Setting the maximum atomic spin moment of TiFeS2 (P-3m1) through the choice of share of Ti replaced by Cr

Find the share of Ti replaced by Cr for which the maximum atomic spin moment of TiFeS2 (P-3m1) is 2.5 μB, to within 0.1 μB. The maximum atomic spin moment comes from PBE calculations in GPAW 26.7.0. The available settings are 0, 25, 50 and 100 %. There are no runs at any other setting.

The first run is at 50 % and gives 2.8 μB. Too high, and one run alone gives no direction. At 25 % the result is 2.7 μB. That moved toward the target without reaching it. The next run, further on at 0 %, gives 2.5 μB. That is close enough to 2.5 μB, within the tolerance, so the search ends after three runs.

All runs so far, in the sequence in which they were made, are collected below.

```
share replaced (%)  max. spin moment of an atom (μB)
50                                               2.8
25                                               2.7
0                                                2.5
```